## Control of the density of Li2PtF6 (P4_2/mnm) through the biaxial strain in the (001) plane

Calculations with UPET at the PET-OMAD-S level were used to find the biaxial strain in the (001) plane for which the density of Li2PtF6 (P4_2/mnm) lies within 0.01 g/cm³ of 5.35 g/cm³. Only a fixed set of settings could be run, namely 0, +1, +2 and +3 %.

The first run, at 0 %, gave 5.43 g/cm³. The last result was too high, and because stretching a crystal usually lowers its density, the following run used +2 %. It returned 5.27 g/cm³. The last two runs, joined by a straight line, point to about +1.0 %. I therefore calculated at +1 % and obtained 5.35 g/cm³. Since this value lies within the tolerance, no further runs were needed, and the search took three runs in total.